Here I look among 12 crystals of space group P3m1 for one with a density of 5.2 g/cm³ within 0.1 g/cm³, calculating each candidate in turn with rev-vdW-DF2 in VASP 6.6.1. I use the known mean atomic mass of the candidates, given in the following table.

| candidate | mean atomic mass (u) |
|---|---|
| NbMo2Te4Se2 | 105.9 |
| ZrTiVS6 | 42.5 |
| WMo2Se2S4 | 73.5 |
| Ge3Sn3Pb5C5 | 104.4 |
| Zr2MoSnS8 | 54.5 |
| Ti2Te3S | 85.1 |
| ZrMoSnSe6 | 86.6 |
| ZrSnS4 | 56.4 |
| Pb2SbAsTe5 | 138.8 |
| Sn4Te7S | 116.7 |
| SnSO | 55.6 |
| ZrWTeSe3 | 106.6 |

I choose using a trend from earlier results for crystals of space group P3m1: where the mean atomic mass is higher, the density is mostly higher as well.

1. The first candidate is ZrTiVS6. Its density is 3.6 g/cm³.
2. Since that falls short, I pick Ti2Te3S, with the higher mean atomic mass of 85.1 u. Its result is 5.6 g/cm³.
3. Linear estimate: a mean atomic mass of about 76.6 u. Among the remaining crystals WMo2Se2S4 is closest, with 73.5 u, and I find 6.5 g/cm³.
4. With WMo2Se2S4 I went further from the target, contrary to the rule of thumb. The mean atomic mass alone does not decide the matter, and I go on. To bring the value down I need a lower mean atomic mass, so I calculate SnSO (55.6 u) and find 5.2 g/cm³.

The result is within the tolerance, so this is the crystal I wanted.